### Target density for WMoS2O2 (P-6m2): search over biaxial strain in the (0001) plane

The biaxial strain in the (0001) plane is sought at which WMoS2O2 (P-6m2) has a density of 7.377 g/cm³, to within 0.020 g/cm³. The density is calculated with PBE+D3(BJ) using the unnamed code. Runs can be performed at -1, 0, +1 and +2 %, and at no other setting.

The first run, at 0 %, gives 7.263 g/cm³. It is known that stretching a crystal usually lowers its density. As the value was too low, the search moved to -1 %, and the result was 7.379 g/cm³. The result agrees with the target of 7.377 g/cm³ within the tolerance, so no further runs were made.